For AlGa5N6 (P3m1), the goal is a band gap of 2.688 eV within 0.020 eV, and r2SCAN calculations in GPAW are used to find the biaxial strain in the (0001) plane that achieves it. The crystal structures used here had been relaxed beforehand with a different method, PBEsol. Because the runs could be performed only at -2.4, -1.2, 0, +1.2 and +2.4 %, the search for the wanted value is restricted to these settings.

The search opens with a run at 0 %, which gives 2.780 eV. Since the value is too high and one point gives no direction, we try -1.2 % next, which yields 2.830 eV. Drawing a straight line through the last two results places the target near +2.2 %. The run at +2.4 %, the nearest possible setting, gives 2.483 eV. Because the target lies between the results for 0 % and +2.4 %, we place the next run at +1.2 %, which gives 2.680 eV. The value is therefore acceptable, and the search concludes after four runs in total.